The biaxial strain in the (0001) plane is sought at which the minimum direct gap of HfSiC2 (R3m) reaches 1.367 eV, within 0.009 eV. This is answered by calculations with rev-vdW-DF2 in CP2K. No settings other than -2, -1, 0, +1 and +2 % can be used for the runs.

The first run is made at 0 %. It gives 1.274 eV.

The value is too low. Which way to go cannot be told from one run. A second run at +2 % gives 1.367 eV.

The target of 1.367 eV is therefore reached within the tolerance. The search stops here.